The question here: at what share of Sc replaced by Al does the mean nearest-neighbour distance of ScN (rock salt) reach 2.1629 Å, within 0.0100 Å? We answer it with SevenNet-0 calculations in SevenNet. Only the settings 0, 25, 50, 75 and 100 % can actually be computed here.

The first run, at 25 %, gives 2.2108 Å.

This lies above the target. To see which way the value moves, we run at 50 % as well and get 2.1573 Å.

This lands close enough to 2.1629 Å, and we stop.